Finding the pressure at which KMg4As2P (P4/mmm) reaches a target effective hole mass

We sought the pressure at which the effective hole mass of KMg4As2P (P4/mmm) reaches 0.553 mₑ, within 0.005 mₑ, using PBEsol calculations in VASP 6.6.1. Within this study, runs can be made at 0, 1, 2 and 3 GPa and at no other setting.

The first run, at 0 GPa, gives 0.589 mₑ.

1 GPa was tried next, because the first run, made at the end of the range of settings, gave a value that was too high and left candidates on one side only. It gave 0.554 mₑ.

No further settings were tried, as this value falls within the tolerance. The search thus required two runs.